At which biaxial strain in the (11-20) plane does AlGaIn2O6 (R3) reach a minimum direct gap of 2.253 eV, within 0.010 eV? This is determined by calculations with PBE in CP2K 2026.2. Input structures: relaxed with PBEsol. Runs exist for 0, +0.5, +1 and +1.5 % only. Other settings are not covered.

The first run, at 0 %, gives 2.333 eV. The search started at an end of the setting range. That run gave a value above the target, so the remaining candidates all lie on one side of it. +1 % is next and gives 2.222 eV. A linear estimate based on the last two runs gives +0.72 %. The closest available setting is +0.5 %. It yields 2.280 eV. The target 2.253 eV is bracketed but not met. The results for +0.5 % and +1 %, two neighbouring settings, both miss the tolerance. +0.5 % is the closer of the two, with 2.280 eV. A linear fit through both results meets 2.253 eV at about +0.73 %.